# Selection by substitution energy among phosphorus-doped crystals

Among 13 phosphorus-doped crystals, one with a substitution energy of 7.604 eV, within 0.200 eV, is sought. The substitution energy is calculated for one candidate at a time at the r2SCAN level with the unnamed code.

Values of the change in volume per atom from earlier calculations are given below for all candidates.

```
candidate   crystal structure                     defect  change in volume (%)
Nb4CN2                  I-4m2  P-doped, cell of 35 atoms                 2.675
GeSb2Te4                  R3m  P-doped, cell of 28 atoms                −3.355
NbB                      Cmcm  P-doped, cell of 28 atoms                 1.852
Y2TaNbO8                   C2  P-doped, cell of 24 atoms                 7.074
ZnSiO3                   Imm2  P-doped, cell of 50 atoms                 3.814
ZnCdAs4                  F222  P-doped, cell of 24 atoms                −0.851
BaWO4                  I4_1/a  P-doped, cell of 24 atoms                 5.024
Zr2Ta5C7                 R-3m  P-doped, cell of 42 atoms                 2.317
Ge2SnTe2Se                 Cm  P-doped, cell of 24 atoms                −4.207
Y3BiO3                   C2/m  P-doped, cell of 28 atoms                 3.987
HfTi4N5                  R-3m  P-doped, cell of 40 atoms                 3.027
MoN                  P6_3/mmc  P-doped, cell of 32 atoms                 3.060
Mo3B2                  P4/mbm  P-doped, cell of 30 atoms                 1.831
```

Among phosphorus-doped crystals, a higher substitution energy has mostly been found together with a larger change in volume per atom in earlier work. The selection is guided accordingly.

P-doped NbB is calculated first and gives 0.734 eV.

The value falls short of the target, so a candidate with a larger change in volume per atom is chosen. For P-doped Y2TaNbO8 (7.074 %), 7.696 eV is obtained.

The target of 7.604 eV is thus met by this crystal, and no further candidates were examined.